To find a crystal with an effective hole mass of 0.279 mₑ, within 0.030 mₑ, among 12 crystals of space group Cm, the candidates are calculated successively with PBE in CP2K 2026.2. The geometries were not optimised in this step, having previously been relaxed with PBE+D3(BJ). The minimum direct gap of each candidate is known from earlier calculations and is listed below.

```json
[
  {"candidate": "WSeS", "minimum direct gap (eV)": 1.379},
  {"candidate": "Sb2AsPS6", "minimum direct gap (eV)": 1.464},
  {"candidate": "Ta2BiPS4O4", "minimum direct gap (eV)": 2.305},
  {"candidate": "W4Se7S", "minimum direct gap (eV)": 1.210},
  {"candidate": "W2Mo2Te3S5", "minimum direct gap (eV)": 1.272},
  {"candidate": "PtSn2SeS5", "minimum direct gap (eV)": 1.145},
  {"candidate": "ZrHfSe2S2", "minimum direct gap (eV)": 0.495},
  {"candidate": "W2MoSe2S4", "minimum direct gap (eV)": 1.542},
  {"candidate": "ZrHf2SeS5", "minimum direct gap (eV)": 0.934},
  {"candidate": "ZrHf3SeS7", "minimum direct gap (eV)": 0.709},
  {"candidate": "WMoO4", "minimum direct gap (eV)": 1.400},
  {"candidate": "W2SeS3", "minimum direct gap (eV)": 1.515}
]
```

The choice is guided by a trend in earlier results for crystals of space group Cm: those with a larger minimum direct gap mostly show a larger effective hole mass.

W4Se7S is calculated first and gives 0.778 mₑ.

Being too high, this value points to a crystal with a smaller minimum direct gap. ZrHf3SeS7, with 0.709 eV, is calculated next and gives 0.314 mₑ.

The last two results, joined by a straight line, point to a minimum direct gap of about 0.671 eV. This is best matched among the remaining candidates by ZrHfSe2S2 (0.495 eV), for which the value is 0.293 mₑ.

With this value, the crystal meets the target of 0.279 mₑ and the search is complete after three runs.